Among 8 films that contain molybdenum, the goal is a surface energy of 0.267 J/m², within 0.050 J/m². Candidates are calculated individually with PBEsol using VASP. From earlier calculations, the mean nearest-neighbour distance of each candidate is already known:

```
candidate      crystal structure   film  mean nearest-neighbour distance (Å)
WMoSi3Ge(110)               P4mm  6.8 Å                                2.531
MoPbO4(001)               I4_1/a  6.0 Å                                1.892
WMo3(010)                   Cmmm  4.4 Å                                2.548
RuMoN2(11-20)           P6_3/mmc  7.1 Å                                2.037
MoAs(11-20)             P6_3/mmc  5.0 Å                                2.449
MoN(11-20)              P6_3/mmc  7.1 Å                                2.087
NbWMo(010)                  Fmm2  4.5 Å                                2.598
NbMoN2(11-20)              P-6m2  8.8 Å                                2.086
```

For films that contain molybdenum, earlier results show that those with a larger mean nearest-neighbour distance mostly have a higher surface energy. That helps decide which candidate to try next. I started with WMo3(010), whose surface energy comes out as 3.080 J/m². Too high, so the next choice is MoPbO4(001), whose mean nearest-neighbour distance is smaller at 1.892 Å. The result is 0.241 J/m². So this is the one, and the search ends after two runs.